Our aim was to find a candidate among 8 crystals that contain aluminium with an effective electron mass within 0.010 mₑ of 0.104 mₑ. The calculations were done one crystal at a time in Quantum ESPRESSO 7.5 with LDA.

From earlier calculations we already know the minimum direct gap for every candidate. These values are shown here:

```
candidate	structure	minimum direct gap (eV)
AlF3	ReO3 type	8.453
Al2AsP	P-4m2	1.307
La2AlGaO6	P4/mmm	3.569
Al2AsP	R3m	2.119
Al2SbAs	R3m	0.475
Al2Ga2InP5	Imm2	1.367
Al2Cd3SiO8	Cm	1.187
Al2GaInSe6	Cm	1.222
```

For crystals that contain aluminium, a larger minimum direct gap usually goes along with a larger effective electron mass, based on earlier results. This helped us choose the next candidate.

The first candidate is Al2AsP (R3m), and its effective electron mass comes out as 0.312 mₑ. This is higher than we want, so we went to Al2SbAs, whose minimum direct gap of 0.475 eV is smaller. We get 0.100 mₑ. This matches 0.104 mₑ within the tolerance, so the search is over.